**Finding the pressure that gives HfSnO4 (P4/mmm) a chosen lattice parameter a**

My aim was to find the pressure for which the lattice parameter a of HfSnO4 (P4/mmm) comes to 3.5437 Å with an accuracy of 0.0030 Å. I did this with r2SCAN in VASP. Runs were possible only at 0, 4, 8 and 12 GPa, so I had to choose from these values.

I began with a run at 0 GPa, which gave 3.5777 Å. Because pressure usually shortens the lattice parameters, and my value was too high, I tried 8 GPa next and obtained 3.5423 Å. The result is within the tolerance, which ended the search after two runs. If I interpolate between the runs, exactly 3.5437 Å would be reached at about 7.68 GPa.